Target electron affinity of Mg2ZnO3 (Immm): determination of the required thickness of a film with (001) faces

For Mg2ZnO3 (Immm), the thickness of a film with (001) faces giving an electron affinity of 2.977 eV within 0.020 eV is located with PBE calculations in VASP 6.6.1. Only 4.5, 9.1, 13.6 and 18.2 Å are supported as settings for new runs.

At 4.5 Å, a value of 3.541 eV is obtained. With the end of the range already tried and found too high, the remaining settings all lay on one side. Of these, 9.1 Å was chosen next. It gave 3.069 eV. Continuing in the same direction, a run at 18.2 Å gives 2.931 eV. The results at 9.1 Å and 18.2 Å bracket the target. The next run, at 13.6 Å, gives 2.976 eV. This result lies within the tolerance of the target value, so no further runs were made.